# Finding the biaxial strain in the (001) plane that gives KLaTi2O6 (Amm2) a chosen in-plane stress

This section looks for the biaxial strain in the (001) plane at which the in-plane stress of KLaTi2O6 (Amm2) comes to -3.1 GPa (to within 0.3 GPa). The calculations use PBE in VASP. A run may be requested at -1.5, -0.75, +0.75 and +1.5 %, but not at any other setting.

Starting at +0.75 %, we obtain 1.2 GPa. So far the result is too high. Given that more stretching needs more tensile stress, the setting on the side indicated is -0.75 %, and it yields -1.5 GPa. Drawing a straight line through the last two results, we expect the target at about -1.64 %. The nearest setting we can use is -1.5 %. It gives -2.9 GPa. The result falls within the tolerance, so no further runs are needed. In all, three runs were made.